The volume per atom of SrSc2NbO6 (R32) is to be brought to 12.64 Å³, within 0.03 Å³, by choosing the pressure. The calculations use UPET 0.3.1 with PET-OMat-S. Calculations can be done at 0, 1.5, 3, 4.5 and 6 GPa and at no other setting.

Starting at 3 GPa, the result is 12.85 Å³. It is known that pressure lowers the volume per atom. With the current value too high, the search continues at 4.5 GPa, which yields 12.70 Å³. The last step went the right way but not far enough, so the next run is at 6 GPa, further on. It gives 12.55 Å³. Since 4.5 GPa and 6 GPa are neighbours and their results bracket 12.64 Å³ without either falling within the tolerance, the search stops here. Of the two, 4.5 GPa is closer, at 12.70 Å³, and a straight line between them meets the target at about 5.1 GPa.

The runs discussed so far appear in the table below, in chronological order.

| pressure (GPa) | volume per atom (Å³) |
|---|---|
| 3 | 12.85 |
| 4.5 | 12.70 |
| 6 | 12.55 |